### Matching a wanted mean nearest-neighbour distance for GeSe2 (single layer) by adjusting the biaxial strain in its plane

Target: a mean nearest-neighbour distance of 2.556 Å for GeSe2 (single layer), give or take 0.002 Å. The setting to find is the biaxial strain in its plane. Calculations are done with r2SCAN in GPAW 26.7.0. The available settings are 0, +0.8, +1.6 and +3.2 %. There are no runs at any other setting.

The first run is at +0.8 % and gives 2.564 Å.

Current value: too high. The physics says that stretching a crystal usually moves its atoms apart, so the next setting is 0 %, and it yields 2.555 Å.

Inside the tolerance. The search finishes after two runs.